The share of Si replaced by Hf is varied until the maximum zone-centre vibration frequency of Si2GeN4 (P2_1/m), calculated with PET-MAD-S 1.6+D3(BJ) in UPET, lies within 9.0 cm⁻¹ of 906.3 cm⁻¹. The choice is limited to 25, 50, 75 and 100 %, since runs are possible only there.

Starting at 75 %, the value is 977.3 cm⁻¹. The value is too high. With one run the direction is unknown, so a second is made at 25 %, giving 1092.3 cm⁻¹. Reversing direction, a run at 100 % gives 910.0 cm⁻¹. At 100 %, with 910.0 cm⁻¹, the target of 906.3 cm⁻¹ is met after three runs.